Calculations with r2SCAN in the unnamed code search 9 crystals that contain thorium for a minimum optical phonon frequency of 60 cm⁻¹, within 3 cm⁻¹. One candidate is calculated at a time.

The table lists the candidates with their volume per atom. The values come from earlier calculations.

```
candidate    structure  volume per atom (Å³)
ThCu2           P6/mmm                  19.2
ThPd2H2         P6/mmm                  13.6
ThRu2      cubic Laves                  18.5
Th2Tl           I4/mcm                  31.2
ThO2          fluorite                  14.6
ThAl2Au2        P4/nmm                  20.1
ThTiB4            Cmmm                  11.4
Th2SN2          I4/mmm                  19.8
ThRh2Si2        I4/mmm                  17.0
```

For crystals that contain thorium, earlier results link a larger volume per atom with a lower minimum optical phonon frequency in most cases. The choice of the next candidate followed this rule.

The first candidate is ThTiB4. Its minimum optical phonon frequency is 127 cm⁻¹.

This is too high. A crystal with a larger volume per atom is next. This is ThRh2Si2, with a volume per atom of 17.0 Å³. It gives 114 cm⁻¹.

This exceeds the target. ThAl2Au2 is chosen next, since its volume per atom of 20.1 Å³ is larger. The result is 60 cm⁻¹.

This crystal is the one sought. The search needed three runs in total.